# Adjustment of share of Ti replaced by Zr to reach a target density in TiN (rock salt)

To establish the share of Ti replaced by Zr that gives TiN (rock salt) a density of 7.5 g/cm³, within 0.1 g/cm³, a series of LDA calculations is run in Quantum ESPRESSO. Calculations are available only at 0, 25, 50, 75 and 100 %.

Starting at 75 %, the calculation gives 7.1 g/cm³. Since the result falls short of the target and the direction of the dependence is not yet known, a further run follows at 50 %. The result there is 6.6 g/cm³. On a linear estimate from the last two points, the target would be met at about 95 %. A run at 100 %, the nearest setting available, gives 7.5 g/cm³. This is within the tolerance of the target, and the search ends here.